15 crystals of space group P4/mmm that contain nickel are candidates. Target maximum zone-centre phonon frequency without LO shift: 223.4 cm⁻¹, within 9.0 cm⁻¹. Each is calculated in turn with SevenNet-l3i5 in SevenNet.

The mean nearest-neighbour distance of each candidate is known from earlier calculations.

| candidate | mean nearest-neighbour distance (Å) |
|---|---|
| Ni5GeAs | 2.4031 |
| AlNi2Cu | 2.4940 |
| NiAuSn4 | 2.7838 |
| NiPd2Sn | 2.7962 |
| NbNi2Rh | 2.6697 |
| La2ZrNiO6 | 2.1371 |
| Al8CoNi3 | 2.4392 |
| FeNiIr2 | 2.5501 |
| NiCu | 2.5053 |
| NiPtRu2 | 2.6614 |
| Ta2Al8NiCu | 2.6027 |
| MnNi | 2.5265 |
| NiMo | 2.6067 |
| Mn2Ni5Pt | 2.5269 |
| MnNi6Pt | 2.4914 |

For crystals of space group P4/mmm that contain nickel, earlier results link a larger mean nearest-neighbour distance mostly to a lower maximum zone-centre phonon frequency without LO shift, which guides the next choice. Beginning with Mn2Ni5Pt, the result is 253.3 cm⁻¹. This is too high, so a crystal with a larger mean nearest-neighbour distance is taken next: FeNiIr2, whose mean nearest-neighbour distance is 2.5501 Å. It gives 344.8 cm⁻¹. FeNiIr2 moved away from the target, against the rule of thumb, so mean nearest-neighbour distance is not all that counts. The search continues. To bring the result down, NbNi2Rh was tried, having a larger mean nearest-neighbour distance of 2.6697 Å. It gives 228.5 cm⁻¹. It is within tolerance, so this is the crystal sought.